### A worked example: the lattice parameter a of Sr2NbInO6 (Fm-3m) as a function of the pressure

Suppose we need the lattice parameter a of Sr2NbInO6 (Fm-3m) to be 8.2050 Å, to within 0.0040 Å. At which pressure does that happen? Calculations with PET-OMat-S+D3(BJ) in UPET 0.3.1 can tell us. Before you choose, check which settings are available. The calculations exist only for 0, 1.5, 3 and 4.5 GPa.

The first calculation, at 0 GPa, gives 8.2310 Å. So far the value is too high. Since pressure usually shortens the lattice parameters, the next setting should lie on the side this points to, so we try 1.5 GPa. It gives 8.2043 Å. Here the result matches the target of 8.2050 Å within the tolerance, and the search ends.